I looked for one of 15 crystals that contain chromium with a maximum atomic spin moment of 1.65 μB within 0.08 μB, calculating the candidates one by one with PBE in Quantum ESPRESSO 7.5.

Earlier calculations already give us the volume per atom for every candidate, listed here:

| candidate | structure | volume per atom (Å³) |
|---|---|---|
| CrFe3O6 | R3 | 10.037 |
| Rb2KCrF6 | Fm-3m | 18.010 |
| LaCrO3 | R-3c | 11.835 |
| CrIrO4 | Cmmm | 10.300 |
| KCrS2 | R-3m | 20.568 |
| Ti2Nb3CrN6 | Cm | 10.110 |
| MgCr4O8 | F-43m | 11.148 |
| HfTiCrN3 | Imm2 | 10.197 |
| TiV2CrO8 | C2/m | 12.143 |
| KLaCrO4 | I4mm | 13.277 |
| TiCr2Mo3N6 | P-31m | 9.421 |
| NbCrN2 | P-6m2 | 9.672 |
| MnCrB8 | C2/m | 7.374 |
| VCrO4 | Imma | 11.329 |
| Ba2MnCrO6 | P4/mmm | 12.364 |

Among crystals that contain chromium, a larger volume per atom usually goes with a larger maximum atomic spin moment, at least in earlier results. That steered which candidates I picked.

The search began with MgCr4O8, giving 2.09 μB. Too high, so I moved to a crystal with a smaller volume per atom, namely TiCr2Mo3N6 (9.421 Å³), which gave 1.05 μB. A linear estimate based on the last two runs points to a volume per atom of about 10.417 Å³, so I took CrIrO4, whose volume per atom of 10.300 Å³ is the nearest remaining. It gave 1.68 μB. This crystal fits the target, so no further candidates needed checking.